This search goes through 11 crystals of space group P-4m2 to find a band gap of 2.034 eV within 0.080 eV. The calculations use rSCAN in GPAW, one candidate at a time. The structures were not relaxed with the method used here but with r2SCAN. The candidates and their known mean atomic masses are listed below.

\begin{tabular}{lr}
\hline
candidate & mean atomic mass (u) \\
\hline
ScNbO4 & 34 \\
SiSn3 & 96 \\
AlAgSe2 & 73 \\
SiPb3 & 162 \\
LuNbO4 & 55 \\
In2BiSb & 140 \\
SiGe3 & 61 \\
Li4Ag2BiSb & 72 \\
AlAgS2 & 50 \\
LiInSe2 & 70 \\
Ga3BP2N2 & 39 \\
\hline
\end{tabular}

Earlier results are available for crystals of space group P-4m2. They show that the band gap mostly falls as the mean atomic mass rises, so a higher mean atomic mass points to a smaller band gap. This guides the selection. The search starts with ScNbO4, which gives 2.275 eV. The value lies above the target. The next choice is AlAgS2, with a higher mean atomic mass of 50 u. It gives 2.050 eV. This value is within the tolerance. The search ends with this crystal, after two runs.